### Finding the biaxial strain in the (0001) plane that gives Zn2SeS (P3m1) its target volume per atom

This part of the work searches over biaxial strain in the (0001) plane for Zn2SeS (P3m1) until its volume per atom matches 21.4 Å³ to within 0.1 Å³, using PET-OMat-S calculations in UPET 0.3.1. For now, the set of settings we can run is limited to -1.5, 0, +1.5 and +3 %.

The first run, at 0 %, gives 21.9 Å³.

Our current value is too high, and stretching a crystal usually gives it more volume. That tells us which side to search, so the next setting was −1.5 %, giving 21.4 Å³. With that inside the tolerance, we can stop. The search used two runs altogether.